# On the biaxial strain in the (11-20) plane required for a given strain normal to the plane in TiMo3 (R-3m)

At which biaxial strain in the (11-20) plane does the strain normal to the plane of TiMo3 (R-3m) reach 1.1 %, within 0.2 %? This was determined by EAM calculations in LAMMPS 22 Jul 2025. The available settings are limited to -3, -1.5, +1.5 and +3 %.

At -3 %, the initial calculation yields 2.5 %. So far the value is too high. It is known that a crystal that is stretched in a plane usually gets thinner across it. The search therefore continues with -1.5 %, and the result is 1.2 %. The value 1.2 % obtained at -1.5 % satisfies the target, so no further runs are required.